# Choosing the pressure that gives AgW (Cmmm) a wanted volume per atom

At which pressure does the volume per atom of AgW (Cmmm) come to 15.83 Å³, within 0.04 Å³? This is answered with calculations in VASP, using PBEsol. The only settings that can be computed are 0, 2.5, 5 and 7.5 GPa.

We begin with a run at 0 GPa. This gives 16.11 Å³.

At this point the value is too high. The relevant fact is that pressure lowers the volume per atom. This points to 5 GPa as the next setting. The run gives 15.72 Å³.

A straight line through the last two runs reaches the target at about 3.6 GPa. The nearest available setting is 2.5 GPa. It gives 15.92 Å³.

Settings 2.5 GPa and 5 GPa sit next to each other in the range. Their results bracket the target of 15.83 Å³. Yet both are outside the tolerance. We report 2.5 GPa as the closest, with 15.92 Å³. A linear estimate between them gives about 3.6 GPa.